This section determines the biaxial strain in the (100) plane at which TaW3Se3S5 (Cm) has an in-plane stress of -2.9 GPa, within 0.5 GPa, using rev-vdW-DF2 in VASP 6.6.1. Runs are restricted to -2, -1, +1 and +2 %, and no intermediate settings can be computed.

Starting at +2 %, the calculation yields 4.7 GPa. So far the value is too high. Since more stretching needs more tensile stress, the next setting lies on the side that corrects this, and -1 % gives -2.6 GPa. After two runs, the setting -1 % gives -2.6 GPa, which meets the target.